We look for the strain along [001] under uniaxial stress that brings the volume per atom of Sc7InN8 (P2/m) to 11.558 Å³, allowing a deviation of 0.010 Å³. Each run uses PBE in VASP 6.6.1. Only the settings -3.6, -2.4, -1.2 and 0 % are available for the runs, so the answer has to be one of these.

At 0 %, the first calculation gives 11.723 Å³. The value so far is too high. Since stretching a crystal usually gives it more volume, the next setting to try is −1.2 %, which gives 11.637 Å³. The linear estimate from the last two runs is about −2.3 %. The closest setting we can use is −2.4 %, and there the result is 11.553 Å³. With 11.553 Å³ at −2.4 %, the target is met. In all, three runs were needed.